For VRu (CsCl type), the aim was to find the share of V replaced by Mn at which the density of states near the Fermi level came to 1.325 states/eV per atom, to within 0.020 states/eV per atom. This was done by calculations with PBEsol, using the unnamed plane-wave code. No settings other than 0, 6.25, 12.5 and 25 % could be used for the runs.

At 0 %, the first calculation yielded 1.604 states/eV per atom. The first run used the extreme setting at one end of the available range, and its value was already too high. Only settings on one side of it could therefore bring the value down, and the next run used 6.25 %, which gave 1.362 states/eV per atom. Moving further in the same direction, to 25 %, gave 1.198 states/eV per atom, since the last step had not gone far enough. A straight line through the two most recent runs met the target at roughly 10.5 %. Since 12.5 % was the nearest available setting, it was taken next. It gave 1.312 states/eV per atom. This result met the target of 1.325 states/eV per atom within the tolerance, which ended the search after four runs.